For Zr2Ti3N5 (R-3m), we need the biaxial strain in the (0001) plane at which its in-plane stress comes to -2.0 GPa within 0.4 GPa. We find it with PBE runs in VASP 6.6.1. Runs can only be done at -1, -0.5, +0.5 and +1 %.

At -1 %, the first result is -4.5 GPa. It is known that more stretching needs more tensile stress. As the current value is too low, the search moves to -0.5 % and obtains -2.2 GPa. Since this falls within the tolerance, no further run is needed.